## Picking one of the crystals that contain germanium by its formation energy

The task is to find, among 11 crystals that contain germanium, a crystal whose formation energy is -0.452 eV/atom within 0.080 eV/atom. The calculations use PBE+U in VASP 6.6.1. They are done one candidate at a time. Earlier calculations give the volume per atom of each candidate. The table lists these values.

| candidate | volume per atom (Å³) |
|---|---|
| Ni2Ge2O7 (C2/m) | 11.8 |
| Gd7In6Ni5Ge3 (P-6) | 21.5 |
| SrVGe3O9 (P-6c2) | 14.4 |
| EuCoGe2 (Immm) | 19.5 |
| GdRu2GeB (Cmcm) | 16.4 |
| EuRu2Ge (P6_3/mmc) | 18.4 |
| LuCoGe2O7 (Cmme) | 11.1 |
| LiNiGeO4 (Cmcm) | 10.5 |
| Cr2Ge2O7 (C2/m) | 11.9 |
| VNi4GeO8 (Imm2) | 10.4 |
| CdNi2GeO5 (P4/nmm) | 12.1 |

The trend holds within crystals that contain germanium. Earlier results link a larger volume per atom to a higher formation energy in most cases. So the volume per atom guides the choice.

The first candidate is LiNiGeO4. Its formation energy comes out as -1.739 eV/atom.

The last result is too low. So the next candidate has a larger volume per atom: GdRu2GeB, at 16.4 Å³. It gives -0.467 eV/atom.

This crystal is the one sought. The search took two runs.